**Searching crystals of space group P-4m2 for a target elastic constant C33**

Which of the 10 crystals of space group P-4m2 reaches an elastic constant C33 of 84.02 GPa, within 2.00 GPa, follows from calculations with PET-MAD-S 1.6 in UPET, run for one candidate at a time.

The following table gives the mean nearest-neighbour distance of each candidate from earlier calculations.

\begin{tabular}{lr}
\hline
candidate & mean nearest-neighbour distance (Å) \\
\hline
Cd6Te5S & 2.77 \\
GeSn2C & 2.35 \\
Cu2NF & 1.93 \\
Zn6Te5S & 2.58 \\
Al4Bi3As & 2.66 \\
Al4AsP3 & 2.39 \\
SiGe2Pb & 2.52 \\
Al3GaSb4 & 2.67 \\
InAlSb2 & 2.72 \\
TiSiGe2 & 2.44 \\
\hline
\end{tabular}

The search relies on a trend from earlier results for crystals of space group P-4m2: where the mean nearest-neighbour distance is larger, the elastic constant C33 is mostly lower. InAlSb2 comes first and gives 65.63 GPa. That is too low, so the next candidate has a smaller mean nearest-neighbour distance: Al3GaSb4, with a mean nearest-neighbour distance of 2.67 Å. It gives 74.12 GPa. Since the value lies below the target, the search picks Al4Bi3As, whose mean nearest-neighbour distance of 2.66 Å is smaller. It gives 76.40 GPa. The value is too low, so Zn6Te5S, with a smaller mean nearest-neighbour distance of 2.58 Å, comes next and gives 71.53 GPa. The step to Zn6Te5S goes the wrong way despite the rule of thumb. The mean nearest-neighbour distance guides the search only roughly. Since the value lies below the target, the search picks SiGe2Pb, whose mean nearest-neighbour distance of 2.52 Å is smaller. It gives 83.18 GPa. This crystal meets the target of 84.02 GPa, so no further candidate follows.